The aim is to determine the share of Ti replaced by Hf for which TiH2 (I4/mmm) attains an entropy at 298 K of 13.1 J/(K·mol of atoms), within a tolerance of 0.2 J/(K·mol of atoms). The calculations are carried out in Quantum ESPRESSO 7.5 with PBEsol. Calculations are available only at the following settings: 0, 25, 50, 75 and 100 %.

The initial setting is 50 %, and the corresponding result is 11.3 J/(K·mol of atoms). Being too low, this value calls for a second run, since the direction cannot be inferred from one point. At 100 % the result is 13.5 J/(K·mol of atoms).

The results at 50 % and 100 % bracket the target. A run at 75 %, which lies between them, yields 12.5 J/(K·mol of atoms). No available setting meets the tolerance. The target of 13.1 J/(K·mol of atoms) lies between the results for the neighbouring settings 75 % and 100 %, but neither is close enough. The closer of the two is 100 %, with 13.5 J/(K·mol of atoms). Linear interpolation between the two results reaches the target at about 90 %.